Among 14 crystals that contain platinum, we look for one whose transverse speed of sound comes to 2.353 km/s, allowing 0.080 km/s. The transverse speed of sound is obtained with MACE-MPA-0 in MACE, candidate by candidate.

As a starting point, the volume per atom of each candidate is taken from earlier calculations and shown in the table.

```
candidate      structure  volume per atom (Å³)
Pt2SiGe             P4mm                15.299
Al5Co2PtRu2         P4mm                13.013
CoPtSi2           Pmn2_1                13.511
CrFeNi3Pt3         P-4m2                13.286
PtSb           NiAs type                21.469
Ti4Ni2PdPtSi4         Pm                14.120
CoCuPt2             Pmmm                13.702
NiPtRu6            P-6m2                13.681
NiPtSi                Pm                13.119
PdPt3SiGe3            Pm                16.294
Pt3PO4F3              R3                17.321
PtRu3Si3Ge            Pm                14.426
CsRbPtCl6          F-43m                32.571
MnFePt6           P4/mmm                15.106
```

For crystals that contain platinum, earlier results link a larger volume per atom to a lower transverse speed of sound in most cases. The choice of the next candidate follows this rule.

1. The search starts with Al5Co2PtRu2. Its transverse speed of sound is 3.467 km/s.
2. Since the value exceeds the target, the search moves to Pt3PO4F3, whose volume per atom of 17.321 Å³ is larger. Its result is 1.560 km/s.
3. Fitting a straight line to the last two results gives about 15.530 Å³ as the volume per atom for the target. With 15.299 Å³, Pt2SiGe is the nearest candidate left, and it comes out at 2.100 km/s.
4. Drawing a straight line through the last two points, one expects the target at a volume per atom of roughly 14.352 Å³. The nearest remaining crystal is PtRu3Si3Ge, with 14.426 Å³, which yields 3.169 km/s.
5. The result lies above the target. The next candidate therefore has a larger volume per atom, namely MnFePt6 at 15.106 Å³, and gives 2.276 km/s.

With this result inside the tolerance, the search among the crystals stops here.